**Finding the isotropic strain that gives InAs (zinc blende) its wanted pressure**

This search targets a pressure of -2.6 GPa, within 0.3 GPa, for InAs (zinc blende). The variable is the isotropic strain, and PBEsol calculations in the unnamed plane-wave code supply each value. Runs are available at -4.59, +1.18, +1.71 and +2.9 % and at no other settings.

At +1.18 %, the first calculation yields -1.8 GPa. The value so far is too high. Since compressing the lattice raises the pressure, the search moves to +1.71 %, which gives -2.5 GPa. With this result inside the tolerance, the search concludes.